The aim is a crystal among 8 crystals of space group R-3m that contain oxygen whose Young's modulus is 138.97 GPa, within 5.00 GPa. The Young's modulus is obtained with PET-OMAD-S in UPET for one candidate after another.

Below is the volume per atom of each candidate, taken from earlier calculations.

| candidate | volume per atom (Å³) |
|---|---|
| MgGeO2 | 11.218 |
| Mg3ZnSi2O8 | 9.502 |
| CaHgO2 | 16.967 |
| KYO2 | 15.694 |
| YCuO2 | 15.049 |
| Mg3ZnGe2O8 | 10.159 |
| RbLaO2 | 19.205 |
| Mg3ZnSn2O8 | 11.352 |

Among crystals of space group R-3m that contain oxygen, a larger volume per atom has mostly gone with a lower Young's modulus in earlier results. The search uses this to pick the next candidate.

A first calculation for CaHgO2 yields 73.86 GPa. This is too low, so a crystal with a smaller volume per atom is next: YCuO2, at 15.049 Å³. It gives 142.00 GPa. The crystal matches the target of 138.97 GPa. The search ends after two runs.